A surface energy to order: choosing from films that contain yttrium

Using PET-OMat-S in UPET, I searched 14 films that contain yttrium for a surface energy of 0.764 J/m², within 0.070 J/m², one calculation at a time.

I started from earlier calculations, which provide the mean nearest-neighbour distance of every candidate, as listed below.

```
candidate,crystal structure,film,mean nearest-neighbour distance (Å)
YB4(100),P4/mbm,14.0 Å,1.89
YRh2Ge2(100),I4/mmm,4.1 Å,2.51
YFe2B2(100),I4/mmm,5.4 Å,2.10
Y2AlNi2(100),Immm,6.2 Å,2.57
YSc2N3(110),I4/mmm,4.6 Å,2.17
LiYAlSi2(100),Imm2,6.0 Å,2.61
YCdPt(110),I4mm,5.2 Å,2.82
KYS2(11-20),R-3m,8.1 Å,2.77
YTiSi(100),P4/nmm,10.1 Å,2.74
YNbSN2(11-20),P-6m2,3.6 Å,2.12
YSb(001),rock salt,9.2 Å,3.06
YPbPS(110),P4/mmm,8.7 Å,2.84
YCoIrSi2(100),I-4m2,6.0 Å,2.44
YB6(111),Pm-3m,11.7 Å,1.80
```

In earlier results for films that contain yttrium, a larger mean nearest-neighbour distance is mostly paired with a lower surface energy. I used that pattern to decide which candidate to try.

1. I began with YSb(001) and got 0.526 J/m².
2. Falling short of the target, I turned to a crystal with a smaller mean nearest-neighbour distance, YPbPS(110) at 2.84 Å. It gives 0.410 J/m².
3. The rule of thumb failed for YPbPS(110), whose result moved away from the target. So the mean nearest-neighbour distance is only part of the picture, and I continued. Falling short of the target, I turned to a crystal with a smaller mean nearest-neighbour distance, LiYAlSi2(100) at 2.61 Å. It gives 0.976 J/m².
4. By a straight line through the last two points, the target should lie at a mean nearest-neighbour distance near 2.70 Å. I chose YTiSi(100) (2.74 Å) and got 1.507 J/m².
5. The result for YTiSi(100) moved away from the target, against the rule of thumb, so the mean nearest-neighbour distance is not all that counts. I carried on with the search. Since the value is too high, I chose YCdPt(110), with a mean nearest-neighbour distance of 2.82 Å, which is larger. The result is 0.787 J/m².

This crystal fits the target of 0.764 J/m², and I stopped there after five runs.